**Finding the volume per atom that gives CsTl (CsCl type) a chosen pressure**

Which volume per atom gives CsTl (CsCl type) a pressure of 0.5 GPa, within 0.1 GPa? Runs with PBE in the unnamed code settle it. Calculations can be done at 44.629, 46.15, 47.672, 49.194, 52.236 and 53.757 Å³ and at no other setting.

The first run, at 46.15 Å³, gives 0.8 GPa. The value so far is too high. Since a smaller volume means a higher pressure, the next setting is 52.236 Å³. It gives -0.2 GPa.

A straight line through the last two runs reaches the target at about 48.0 Å³. The nearest available setting is 47.672 Å³, which gives 0.5 GPa. Close enough to the target. Search finished after three runs.